For Mg3ZnO4 (Pm-3m), we search for the strain along [111] under uniaxial stress that yields a volume per atom of 9.21 Å³ within 0.01 Å³, running rigid-ion Morse calculations in LAMMPS. Runs are available at -4.5, -3, -1.5 and 0 % and at no other settings.

We begin at 0 % and obtain 9.41 Å³. The current result is too high, and stretching a crystal usually gives it more volume. The next run therefore uses -1.5 % and yields 9.34 Å³. The linear estimate from the last two runs points to about -4.3 %. We run the nearest available setting, -4.5 %, and obtain 9.21 Å³. With this result inside the tolerance, the search concludes.